## Using the pressure to reach a given basal-plane Drude plasma energy for Mg (hcp)

For Mg (hcp), which pressure gives a basal-plane Drude plasma energy of 7.494 eV, to within 0.007 eV? Calculations with PBEsol, run in the unnamed plane-wave code, will tell us. Calculations are possible at 0, 2, 4, 6 and 8 GPa, but not at any setting in between.

We start at 4 GPa, which gives 7.515 eV. The value is too high. A second run, at 8 GPa, is needed to see which direction helps, and it gives 7.471 eV.

A straight line through the last two runs reaches the target at about 5.9 GPa. The nearest available setting is 6 GPa, which gives 7.498 eV. This meets the target: at 6 GPa, the result is 7.498 eV. The search took three runs.